This section searches 9 films with (110) faces for a crystal with a band gap of 0.6 eV, allowing a deviation of 0.1 eV. Calculations with PBE+D3 in CP2K are carried out for one candidate after another.

For each candidate, the mean nearest-neighbour distance has already been calculated. These values are given in the table that follows.

| candidate | crystal structure | film | mean nearest-neighbour distance (Å) |
|---|---|---|---|
| Cd2As2O7(110) | C2/m | 11.1 Å | 1.816 |
| GaCuSe2(110) | I-42d | 8.1 Å | 2.389 |
| Ca(110) | – | 14 Å, Ca at the surface | 3.857 |
| ZnCl2(110) | I-42d | 7.8 Å | 2.227 |
| BaTe(110) | rock salt | 7.5 Å | 3.464 |
| Mg2ZnHgO4(110) | – | 8 Å, Hg at the surface | 2.111 |
| MgZnO2(110) | – | 8 Å, Zn at the surface | 2.120 |
| Sr2Ca5(110) | – | 14 Å, Sr at the surface | 3.855 |
| Ba2Ca5(110) | – | 14 Å, Ba at the surface | 3.848 |

Earlier results for films with (110) faces indicate that the mean nearest-neighbour distance and the band gap mostly move in opposite directions. Candidates with a larger mean nearest-neighbour distance are therefore expected to have a smaller band gap.

For the first candidate, Ca(110), the calculated band gap is 0.0 eV. The value falls short of the target. The next choice is BaTe(110), which has a smaller mean nearest-neighbour distance of 3.464 Å, and the calculation gives 0.6 eV. This is close enough to the target of 0.6 eV, and the search among the crystals ends here.